For Sn (I4_1/amd), the pressure that gives a basal-plane Drude plasma energy of 9.54 eV within 0.01 eV is determined with PBE, using SIESTA. All structures had previously been relaxed using PBEsol. Runs are possible only at the following settings: 0, 1, 2 and 3 GPa.

The initial calculation is performed at 3 GPa and yields 9.78 eV. The first run was made at one end of the available settings, and its value was too high. Only settings on one side remain, so 1 GPa was run next. It gave 9.64 eV. A straight line through the last two runs reaches the target at about -0.4 GPa. The nearest available setting, 0 GPa, gives 9.55 eV. This is within the tolerance, and the search ends after three runs.